At which biaxial strain in the (100) plane does the density of Si5GeN8 (I-4) come to 3.76 g/cm³, within a tolerance of 0.01 g/cm³? Calculations with r2SCAN, carried out in the unnamed code, are used to answer this. Runs were possible at 0, +1.5, +3 and +4.5 % only, and the discussion below is confined to these settings.

As a starting point, the calculation at 0 % gives 3.93 g/cm³.

At +3 %, the calculation gives 3.81 g/cm³. This setting was selected because the preceding value was too high and because stretching a crystal usually lowers its density.

From the last two runs, a linear estimate gives about +4.3 %. Of the available settings, +4.5 % lies closest, and it yields 3.76 g/cm³.

This is sufficiently close to the target value of 3.76 g/cm³, and the search ends here.